Exercise: at which biaxial strain in the (0001) plane does the in-plane stress of AlInSbP (R3m) reach -1.02 GPa, within 0.20 GPa? Calculations with SevenNet-l3i5 in SevenNet 0.13.0 answer this. Runs are possible only at -2, -1, +1 and +2 %.

Run 1, at +1 %, gives 0.95 GPa. With the value too high and given that more stretching needs more tensile stress, the search moves to -1 %. Result: -0.99 GPa. This matches -1.02 GPa within the tolerance, which ends the search.